The question here is which of 11 crystals of space group R3m has a minimum optical phonon frequency of 83 cm⁻¹, within 3 cm⁻¹. The minimum optical phonon frequency is calculated for one candidate at a time with r2SCAN in VASP 6.6.1. For each candidate, the mean nearest-neighbour distance is known from previous calculations. The values are as follows.

```
candidate   mean nearest-neighbour distance (Å)
Hg2TeS                                     2.64
AlInAs2                                    2.50
MgCdSe2                                    2.59
MgHg3Se2S2                                 2.58
AlInP2                                     2.41
MgCdS2                                     2.47
MgCdO2                                     2.02
MgCdTe2                                    2.81
In2AsP                                     2.58
GaIn4AsP4                                  2.51
GaSiP                                      2.33
```

Earlier results for crystals of space group R3m indicate that a larger mean nearest-neighbour distance mostly goes with a lower minimum optical phonon frequency, and the workflow uses this to choose among the candidates.

The first calculation, for MgCdO2, yields 88 cm⁻¹.

Since the result lies above the target, a crystal with a larger mean nearest-neighbour distance is taken next: AlInP2, at 2.41 Å, which gives 84 cm⁻¹.

The target is met by AlInP2, with 84 cm⁻¹, and the workflow finishes after two runs.